For Hf2TiVN4 (P4mm), we look for the strain along [100] under uniaxial stress that brings the volume per atom to 10.500 Å³, allowing a tolerance of 0.008 Å³. Each run is a calculation with PET-OMat-S in UPET 0.3.1. We should keep in mind that runs can only be made at the following settings: -3.6, -2.4, -1.2 and 0 %.

The first run, at -1.2 %, gives 10.615 Å³.

The value so far is too high. Since stretching a crystal usually gives it more volume, the next setting should lie on the side this indicates, and so we take -3.6 %, which gives 10.504 Å³. This result is within the tolerance, so the search is finished.